For 15 crystals that contain cadmium, the minimum direct gap is calculated successively with HSE06 in VASP 6.6.1 until one is found with a value of 0.63 eV, within 0.10 eV. The atomic positions and cell shapes were taken from earlier relaxations carried out with PBE.

The candidates and their known values of the mean atomic mass are presented in the following table.

| candidate | structure | mean atomic mass (u) |
|---|---|---|
| Zn3CdO4 | P3m1 | 47 |
| Zn2CdHgS4 | P3m1 | 72 |
| MgCdTeS | P3m1 | 74 |
| ZnCd2Te2Se | P3m1 | 104 |
| Cd5HgTe4Se2 | P3m1 | 119 |
| CdSn2S3 | P-3m1 | 74 |
| Cd7Te5Se2 | R3m | 113 |
| ZnCdGe2O6 | R3 | 42 |
| MgCdSn2O4 | Amm2 | 55 |
| Cd4Te3Se | P-43m | 114 |
| CdSe | P3_221 | 96 |
| KCdCl3 | Pnma | 52 |
| CdS | zinc blende | 72 |
| CdPbSeS | P3m1 | 108 |
| ZnCdSe2 | P-4m2 | 84 |

Prior results for crystals that contain cadmium suggest that the minimum direct gap is mostly smaller where the mean atomic mass is higher, and the search makes use of this relation. The search begins with Zn3CdO4, for which the calculation gives 1.64 eV. The value lies above the target. The next candidate is therefore Zn2CdHgS4, with a higher mean atomic mass of 72 u, and its calculation yields 1.69 eV. The calculation for Zn2CdHgS4 departs from the target rather than approaching it. This indicates that other factors besides the mean atomic mass play a part. The search goes on. Since the value exceeds the target, the search turns to a crystal with a higher mean atomic mass, namely ZnCd2Te2Se (104 u). The result is 1.25 eV. This result is too high, so a crystal with a higher mean atomic mass is taken next: Cd5HgTe4Se2, whose mean atomic mass is 119 u. It gives 0.60 eV. Accordingly, this is the crystal sought, and no further candidates need to be examined.